## Target net spin moment per atom: a search among crystals of space group Immm

Among 10 crystals of space group Immm, we want one whose net spin moment per atom is 0.16 μB, within 0.04 μB. The net spin moment per atom is calculated for each candidate in turn, with PBEsol in GPAW. For each candidate, the density of states near the Fermi level from earlier calculations is listed below.

| candidate | DOS within 0.2 eV of the Fermi level (states/eV per atom) |
|---|---|
| CrGe2Se3 | 0.3 |
| Zr3V2N5 | 0.6 |
| Zr2VN3 | 0.5 |
| Co2NiCu2 | 0.9 |
| BaY2NiO5 | 0.2 |
| In4Mo | 0.6 |
| Co4Rh | 1.3 |
| BaY2FeO5 | 0.4 |
| Fe2NiCu2 | 0.7 |
| BaY2CoO5 | 0.2 |

For crystals of space group Immm, earlier results point to a trend: the density of states near the Fermi level and the net spin moment per atom mostly rise together. So a higher density of states near the Fermi level suggests a larger net spin moment per atom, and we pick accordingly. We start with Co4Rh. Its net spin moment per atom is 1.45 μB. That is too high, so we move to a crystal with a lower density of states near the Fermi level: BaY2FeO5, at 0.4 states/eV per atom. It gives 0.35 μB. Since the value is too high, we try CrGe2Se3, which has a lower density of states near the Fermi level of 0.3 states/eV per atom. Result: 0.67 μB. That went the wrong way. CrGe2Se3 does not follow the rule of thumb, which tells us density of states near the Fermi level is not all that counts. On with the search. Since the value is too high, we try BaY2NiO5, which has a lower density of states near the Fermi level of 0.2 states/eV per atom. Result: 0.13 μB. The search is done, since this crystal is the match. Total: four runs.